We determine the biaxial strain in the (0001) plane for which the in-plane stress of PdTe (NiAs type) equals 1.3 GPa within 0.3 GPa, and we do so by running LDA calculations in GPAW 26.7.0. Our runs are limited to the settings -1.5, -0.75, +0.75 and +1.5 %.

We start at -0.75 % and obtain -1.4 GPa.
So far the result is too low. We know that more stretching needs more tensile stress. This points to +0.75 %, which yields 1.4 GPa.
This lies within the tolerance of the target, so the search ends after two runs.